The ionisation energy of Mg4SiGe (P4/mmm) depends on the thickness of a film with (101) faces. Target: 3.624 eV, tolerance 0.010 eV. Each run is an r2SCAN calculation in the unnamed plane-wave code. The run grid is fixed at 3.6, 7.2, 10.9 and 14.5 Å. Points between these settings cannot be run.

First run, at 14.5 Å: 3.330 eV. The first run used a setting at the end of the range. Its result was too low. Only settings on one side remain. The next run uses 7.2 Å. It gives 3.446 eV. Still short of the target. We continue in the same direction to 3.6 Å and get 3.617 eV. The result is close enough to 3.624 eV. The search ends here, after three runs.